The question is at which biaxial strain in the (010) plane the mean nearest-neighbour distance of Si10GeSn (Cm) reaches 2.345 Å, within 0.003 Å. Calculations with PBE in VASP 6.6.1 answer it. Values can be obtained at -3.6, -2.4, -1.2 and 0 %, but not in between.

The first setting is 0 %. It gives 2.380 Å. The result so far is too high. Since stretching a crystal usually moves its atoms apart, the next setting is −2.4 %. It gives 2.344 Å.

That is within the tolerance, so no further run is needed. Interpolation between the runs puts the exact value of 2.345 Å at about −2.33 %.